This search looks for the strain along [010] under uniaxial stress at which the density of HfTa2W2C5 (Imm2) hits 14.276 g/cm³ to within 0.010 g/cm³, using SevenNet-l3i5 as implemented in SevenNet 0.13.0. Only -1.2, 0, +1.2 and +2.4 % are available as settings for a run.

A first calculation at 0 % yields 14.365 g/cm³. Our last value was too high, and since stretching a crystal usually lowers its density, we know where to look next. The run at +2.4 % gives 14.180 g/cm³. A straight line through the last two runs reaches the target at about +1.2 %. The nearest setting we can use is +1.2 %, and it gives 14.273 g/cm³. The result lies within the tolerance, and we stop the search at this point.